## Finding a crystal of the desired lattice parameter a among crystals of space group I-43m that contain arsenic

We looked for a crystal with a lattice parameter a of 10.54 Å, within 0.03 Å, among 10 crystals of space group I-43m that contain arsenic. Each candidate was calculated in turn with PBE in VASP 6.6.1.

Already known for all candidates was the mean atomic mass, as shown in the following table.

| candidate | mean atomic mass (u) |
|---|---|
| Nd6Co6As17 | 86.0 |
| La6Co6As17 | 84.9 |
| Cd2Ni3Si3As6 | 66.8 |
| Tm6Mn6As17 | 90.2 |
| Dy6Fe6As12P5 | 81.5 |
| Ni3Pd2Si3As6 | 65.9 |
| Ca3Ni4As4 | 59.5 |
| La6Ni6As17 | 84.8 |
| Ni3Ge5As6 | 70.6 |
| Tb6Ni6As17 | 88.9 |

Earlier results for crystals of space group I-43m that contain arsenic had shown that those with a higher mean atomic mass mostly had a larger lattice parameter a, and this guided the choice.

Starting with Ca3Ni4As4, the calculation gave 7.37 Å. As the value was below the target, Tm6Mn6As17 was calculated next, having a higher mean atomic mass, 90.2 u. It gave 10.56 Å. This result met the target of 10.54 Å within the tolerance, so the crystal sought had been identified after two runs.